A crystal with the chosen substitution energy among point defects in crystals that contain nitrogen

This entry searches 13 point defects in crystals that contain nitrogen for one with a substitution energy of 4.5 eV, allowing 0.3 eV. I calculate candidates in turn with PBEsol, using the unnamed code. Earlier calculations already give the distance to the site's neighbours for every candidate. These values are collected in the following table.

```
candidate   crystal structure                            defect  mean distance to neighbours (Å)
MoN                    P6_3mc        Ag-doped, cell of 32 atoms                            2.293
HfN                 NiAs type         C-doped, cell of 48 atoms                            2.249
ZrN                 rock salt        In-doped, cell of 32 atoms                            2.284
Hf3TiN4                  C2/m         C-doped, cell of 48 atoms                            2.194
NbN                 NiAs type        As-doped, cell of 36 atoms                            2.388
AlN                  wurtzite        Ge-doped, cell of 48 atoms                            2.281
Hf2TiN3                P2_1/m         O-doped, cell of 24 atoms                            2.286
ZrHfN2                  P-6m2        Ta-doped, cell of 36 atoms                            2.215
Zr3SiGe2N8               Imm2        In-doped, cell of 28 atoms                            2.245
W2N3                        –  O-doped, sheet, cell of 35 atoms                            2.058
VMoN2                   P-6m2        Ta-doped, cell of 36 atoms                            2.123
Ta2CN                  Cmc2_1         O-doped, cell of 32 atoms                            2.265
Zr4HfN4                  I4/m        Bi-doped, cell of 36 atoms                            2.460
```

The choice is guided by earlier results for point defects in crystals that contain nitrogen. In these, crystals with a larger distance to the site's neighbours mostly also have a higher substitution energy.

The calculation for O-doped W2N3, the first candidate, gives −3.0 eV.

The value falls short, so I move to O-doped Hf2TiN3, where the distance to the site's neighbours is larger (2.286 Å). It gives −1.1 eV.

That is too low, so the next candidate should have a larger distance to the site's neighbours: As-doped NbN, with 2.388 Å. It gives 5.6 eV.

Above target. The next choice is Ag-doped MoN, with a smaller distance to the site's neighbours of 2.293 Å, giving 4.4 eV.

That matches the target of 4.5 eV, and the search stops after four runs.